Finding the wanted density among crystals of three elements

Which of 11 crystals of three elements has a density of 1.23 g/cm³, to within 0.30 g/cm³? I answer it with RPBE in the unnamed code, one candidate after another. Here is the known mean atomic mass of every candidate.

| candidate | structure | mean atomic mass (u) |
|---|---|---|
| ZrTiH2 | Pmmm | 35 |
| CdHg2Se3 | P3m1 | 125 |
| TiAlIr2 | P4/mmm | 115 |
| VMnZn | Ama2 | 57 |
| VCo2Si | Heusler | 49 |
| V2CN | R-3m | 32 |
| TaBC2 | P6_3mc | 54 |
| CdHg2Te3 | P3m1 | 149 |
| WSiO4 | Cmmm | 46 |
| CaSO4 | F-43m | 23 |
| MnZnW | Ama2 | 101 |

I let earlier results for crystals of three elements guide the choice. In those, the density is mostly higher where the mean atomic mass is higher.

1. For V2CN, the first candidate, the density comes out at 5.87 g/cm³.
2. Since the result lies above the target, I pick CaSO4, whose mean atomic mass is lower at 23 u. It gives 1.42 g/cm³.

This meets the target 1.23 g/cm³ within the tolerance, and the search ends with this crystal.